Search among crystals of space group P6_3mc for a crystal with a set mean nearest-neighbour distance

The question addressed is which of 13 crystals of space group P6_3mc has a mean nearest-neighbour distance of 2.521 Å, within 0.010 Å. The mean nearest-neighbour distance is calculated one candidate at a time with SevenNet-l3i5+D3(BJ) in SevenNet 0.13.0. The following table gives the mean atomic mass, already known, for each candidate.

| candidate | mean atomic mass (u) |
|---|---|
| ZnO | 40.69 |
| Ga2InSb3 | 103.26 |
| Ga2InP3 | 57.86 |
| GaS | 50.89 |
| HgS | 116.33 |
| GaInTe2 | 109.94 |
| ZnS | 48.72 |
| In2TeSe | 109.05 |
| SnS2 | 60.94 |
| MgS | 28.18 |
| ZnTe | 96.49 |
| ZnSe | 72.18 |
| MoTeS | 85.20 |

In choosing candidates, use is made of earlier results for crystals of space group P6_3mc, in which a larger mean nearest-neighbour distance was mostly found where the mean atomic mass was higher.

A first calculation was made for Ga2InSb3, giving 2.679 Å.

Since the result was too high, MoTeS was chosen next for its lower mean atomic mass of 85.20 u. A value of 2.525 Å was obtained.

With this result, the crystal sought is identified, and the search is stopped.